Which of 12 crystals of space group R3m has a band gap of 2.855 eV, to within 0.100 eV? To answer this, the band gap is calculated with PBE in GPAW for one candidate at a time.

For each candidate, the formation energy has been determined in earlier calculations. These values are collected below.

| candidate | formation energy (eV/atom) |
|---|---|
| LuYBiSb | -0.96 |
| SiGePbC | 0.57 |
| Ba4Ti3SnO12 | -2.85 |
| CdSnSeS | -0.45 |
| Ti2Pt2SiGe | -0.89 |
| ScAlO3 | -2.93 |
| ZnSnO2 | -1.09 |
| CaCdFe4O8 | -1.38 |
| AgBS2 | 0.04 |
| Li4CuAgP2 | -0.47 |
| ZnGeSeC | 0.20 |
| Ni3Cu3Sn2 | -0.04 |

Previous results for crystals of space group R3m indicate that the band gap is mostly smaller where the formation energy is higher. This relation informs the selection.

The first calculation, for Li4CuAgP2, gives a band gap of 0.629 eV.

The result lies below the target. A candidate with a lower formation energy is therefore selected, namely Ba4Ti3SnO12, at -2.85 eV/atom, and its calculation yields 2.835 eV.

With this value, the crystal meets the target of 2.855 eV and the search is complete after two runs.